Calculations with HSE06@PBE in GPAW 26.7.0 were used to find the strain along the line at right angles to a shortest lattice vector under uniaxial stress giving WMoS4 (single layer) a band gap of 2.23 eV, within 0.02 eV. Before these calculations, the structures had been relaxed with r2SCAN. Only the settings -2, -1, 0, +1 and +2 % were available for the runs.

The run at −2 % came first and gave 2.33 eV. With the first run already at the end of the available settings and its result too high, only one side was left to search. The run at −1 % followed and gave 2.30 eV. From the last two runs, a linear estimate pointed to about +1.3 %. At +1 %, the nearest setting available, the result was 2.18 eV. A linear estimate from the last two runs put the target at about +0.2 %. The run was made at 0 %, the nearest available, and gave 2.26 eV. The search stopped here with no setting inside the tolerance. The target, 2.23 eV, lay between the results of the adjacent settings 0 % and +1 %, and neither was within the tolerance. Of the two, 0 % was closer, with 2.26 eV. A straight line between the results met the target at about +0.4 %.